For LiNbO2 (P6_3/mmc) we seek the strain along [11-20] under uniaxial stress that brings its volume per atom to 9.40 Å³, allowing a tolerance of 0.01 Å³. The calculations are run with MS0 in VASP. It should be borne in mind that the computations are limited to -3, -2, -1 and 0 %.

Starting at 0 %, the result is 9.45 Å³. As the current value is too high and stretching a crystal usually gives it more volume, the search moves to -1 %. This gives 9.40 Å³. The value is now close enough to 9.40 Å³, and no further runs are needed.